## Screening of crystals with the fluorite structure for a target degree of spin polarisation near the Fermi level

Among 9 crystals with the fluorite structure, a crystal with a degree of spin polarisation near the Fermi level of 79 %, within 4 %, was sought. The degree of spin polarisation near the Fermi level was calculated for one candidate at a time with PBE in VASP 6.6.1.

The mean nearest-neighbour distance of each candidate, taken from earlier calculations, is listed below.

| candidate | mean nearest-neighbour distance (Å) |
|---|---|
| NiPt2 | 2.50 |
| ErH2 | 2.26 |
| CoCu2 | 2.40 |
| VO2 | 2.06 |
| FeCu2 | 2.42 |
| FeSi2 | 2.33 |
| MnO2 | 2.07 |
| CoMo2 | 2.48 |
| VF2 | 2.24 |

Among crystals with the fluorite structure, a larger mean nearest-neighbour distance has mostly gone with a lower degree of spin polarisation near the Fermi level in earlier results, and the selection was made accordingly.

Starting with CoMo2, the degree of spin polarisation near the Fermi level comes out as 4 %.

Too low. Moving to a smaller mean nearest-neighbour distance, the next candidate is VF2 (2.24 Å), which yields 100 %.

From a straight line through the previous two results, the target corresponds to a mean nearest-neighbour distance of about 2.29 Å. ErH2, at 2.26 Å, is nearest among those left. Its result is 90 %.

The result is too high. The next candidate, CoCu2, has a larger mean nearest-neighbour distance (2.40 Å) and gives 76 %.

With this result within the tolerance, the search is complete. It required four runs.